### Selecting from point defects in crystals that contain oxygen by maximum gap near the Fermi level

Among 9 point defects in crystals that contain oxygen, we seek a maximum gap near the Fermi level of 2.36 eV, allowing a deviation of 0.07 eV. Calculations with SOGGA in VASP 6.6.1 proceed one candidate at a time.

Earlier calculations give the change in volume per atom of each candidate, as the following table lists.

| candidate | crystal structure | defect | change in volume (%) |
|---|---|---|---|
| ZrO2 | P2_1/c | Ni-doped, cell of 24 atoms | -2.0 |
| MgMoO4 | P2/c | V-doped, cell of 24 atoms | -1.2 |
| MgO2 | Pa-3 | B-doped, cell of 48 atoms | 1.7 |
| Bi2SeO2 | I4/mmm | Au-doped, cell of 25 atoms | 4.7 |
| AlCuO2 | P6_3/mmc | 25% Pb | 12.1 |
| TiO2 | P4_2/mnm | Sn-doped, cell of 24 atoms | 2.3 |
| HfSiO4 | I4_1/amd | Pd-doped, cell of 48 atoms | -0.1 |
| CuScO2 | P6_3/mmc | Hf-doped, cell of 32 atoms | 0.5 |
| SrTiO3 | I4/mcm | Ge-doped, cell of 40 atoms | -0.8 |

The choice of the next candidate follows a trend seen in earlier results for point defects in crystals that contain oxygen: a larger change in volume per atom mostly comes with a smaller maximum gap near the Fermi level. We take Ge-doped SrTiO3 first and obtain a maximum gap near the Fermi level of 1.97 eV. Too low a value calls for a smaller change in volume per atom. With -2.0 %, Ni-doped ZrO2 fits, and its calculation yields 2.36 eV. The result meets the target of 2.36 eV, so this crystal is the one sought.